Selecting a crystal with a target change in volume per atom from point defects in crystals that contain molybdenum

Which of 12 point defects in crystals that contain molybdenum reaches a change in volume per atom of 0.4 %, within 0.1 %? To answer this, the change in volume per atom is calculated with rev-vdW-DF2 in VASP, one candidate after another. As a starting point, the table below collects the distance to the site's neighbours of each candidate, as obtained in earlier calculations.

| candidate | crystal structure | defect | mean distance to neighbours (Å) |
|---|---|---|---|
| WMo3Se8 | P-6m2 | Nb-doped, cell of 36 atoms | 2.58 |
| HfMoTe2S2 | P-6m2 | 12.5% Bi | 3.26 |
| W3MoTe4Se4 | Pm | 25% Br | 2.62 |
| VMo3Te6S2 | Pmm2 | 16.7% Bi | 2.90 |
| TaMoTe2Se2 | P3m1 | I-doped, cell of 24 atoms | 2.84 |
| Mo2TeSe2S | P3m1 | 25% Cl | 2.59 |
| Mo4Te7S | P3m1 | Sb-doped, cell of 36 atoms | 2.86 |
| MoTeS | P6_3mc | P-doped, cell of 24 atoms | 2.43 |
| Nb2WMoS8 | Pmm2 | In-doped, cell of 24 atoms | 2.58 |
| WMoTe3S | P3m1 | 16.7% I | 2.85 |
| Ti2WMoTe8 | P3m1 | Cl-doped, cell of 36 atoms | 2.52 |
| TiWMoS6 | P3m1 | 4.17% As | 2.55 |

Previous results for point defects in crystals that contain molybdenum suggest a common trend: where the distance to the site's neighbours is larger, the change in volume per atom is mostly larger as well, and the search draws on this. The first candidate is Cl-doped Ti2WMoTe8, and its change in volume per atom is calculated to be -0.6 %. With the value too low, the next choice is W3MoTe4Se4 with 25% Br, which has a larger distance to the site's neighbours of 2.62 Å and gives -2.4 %. The outcome for W3MoTe4Se4 with 25% Br goes against the rule of thumb, since it lies further from the target, and so the distance to the site's neighbours cannot be all that matters. The search carries on. Because the value is below the target, Sb-doped Mo4Te7S is tried next, since its distance to the site's neighbours of 2.86 Å is larger. It returns 3.0 %. Because the value exceeds the target, I-doped TaMoTe2Se2 is tried next, since its distance to the site's neighbours of 2.84 Å is smaller. It returns 0.2 %. Since this is too low, a crystal with a larger distance to the site's neighbours is taken next: WMoTe3S with 16.7% I, with a distance to the site's neighbours of 2.85 Å, which gives 0.4 %. The search therefore ends with this crystal, which matches the target of 0.4 % after five runs.